Out of 11 crystals of space group I-4, we want the one with a minimum direct gap of 2.894 eV, give or take 0.080 eV. Each candidate gets its own r2SCAN run in VASP 6.6.1. We already know the formation energy of each candidate from earlier calculations. Here they are.

| candidate | formation energy (eV/atom) |
|---|---|
| Ga4InSb4P | -0.25 |
| ZnGa2Se4 | -0.77 |
| LiGa2CuSe4 | -0.82 |
| ZnAgPO4 | -1.81 |
| ScPS4 | -0.95 |
| Ca2SiSnP4 | -0.69 |
| Na2GaInS4 | -1.11 |
| MgAg2SiTe4 | -0.34 |
| HfSn5N8 | -0.13 |
| Si4Ge5Sn | 0.03 |
| InCu2BSe4 | -0.35 |

Here is a useful trend. Among crystals of space group I-4, when the formation energy is higher, the minimum direct gap is mostly smaller. Earlier results show this. We follow it.

1. The first run is InCu2BSe4, and it gives 0.973 eV.
2. That's below the target. We go for a lower formation energy: ZnAgPO4, with -1.81 eV/atom. Result: 2.879 eV.

That is within the tolerance of the target. So we have found it, after two runs.